Task: determine the pressure for which the mean nearest-neighbour distance of TaInSe4 (P-6m2) equals 2.6677 Å to within 0.0007 Å, using r2SCAN+D3(BJ) calculations in VASP 6.6.1. We may carry out runs at 0, 0.5, 1 and 2 GPa and at no intermediate or additional settings.

Run 1 at 0 GPa: 2.6710 Å. The current result is too high. Given that pressure usually brings the atoms closer together, 0.5 GPa is the sensible next choice, and it yields 2.6674 Å. This falls within the tolerance, which ends the search. Exactly 2.6677 Å corresponds, by interpolation, to about 0.458 GPa.